Lattice parameter c of CdHgPBr (Pmm2) as a function of pressure

For CdHgPBr (Pmm2), the pressure is varied until the lattice parameter c lies within 0.0600 Å of 5.4420 Å. The lattice parameter c at each setting is calculated with PBEsol in GPAW. Runs are available only at 0, 2, 4, 6 and 8 GPa.

At 0 GPa, the starting point, the result is 5.8939 Å.

Because pressure usually shortens the lattice parameters, a value that is too high calls for a move toward 2 GPa. That run gives 5.6785 Å.

A linear estimate from the last two runs puts the target near 4.2 GPa. The closest setting available is 4 GPa, and it yields 5.4678 Å.

The search is complete after three runs, since this value is within the tolerance.

The complete set of runs, in the order they were made, appears in the table below.

| pressure (GPa) | c (Å) |
|---|---|
| 0 | 5.8939 |
| 2 | 5.6785 |
| 4 | 5.4678 |